Here's a search for the strain along [0001] under uniaxial stress at which TiS (WC type) has a mean nearest-neighbour distance of 2.488 Å (tolerance 0.001 Å). All runs are PBE, done in GPAW 26.7.0. For reference, the setup only allows runs at -2, -1, 0, +1 and +2 %.

First run: −1 %, giving 2.475 Å. The value so far is too low. Since stretching a crystal usually moves its atoms apart, the next setting to try is 0 %, which gave 2.481 Å. Drawing a straight line through the last two results puts the target at roughly +1.2 %. The closest available setting, +1 %, gives 2.487 Å. That's within the tolerance, so the search is done.